## How to pick, from crystals of two elements, a crystal with a given refractive index

This search asks which of 8 crystals of two elements reaches a refractive index of 3.06, with a tolerance of 0.04. The calculations use r2SCAN in the unnamed plane-wave code and treat the candidates one by one.

Earlier calculations have already provided the minimum direct gap for every candidate, as shown in the table below.

```
candidate          minimum direct gap (eV)
GaN (zinc blende)                      2.2
SrO2 (I4/mmm)                          3.5
Y2O3 (R-3c)                            5.2
Al2O3 (C2/m)                           5.9
SrCl2 (fluorite)                       6.0
AlN (rock salt)                        6.6
BAs (wurtzite)                         2.4
AlP (wurtzite)                         2.9
```

We can let earlier results guide the search. Among crystals of two elements, those with a larger minimum direct gap have mostly shown a lower refractive index. The first candidate is SrCl2, and the calculation gives a refractive index of 1.66. That falls short of the target, so we move to a smaller minimum direct gap and calculate BAs (2.4 eV). The result is 3.03. That is close enough to 3.06, which makes this crystal the one we wanted. We needed two runs to find it.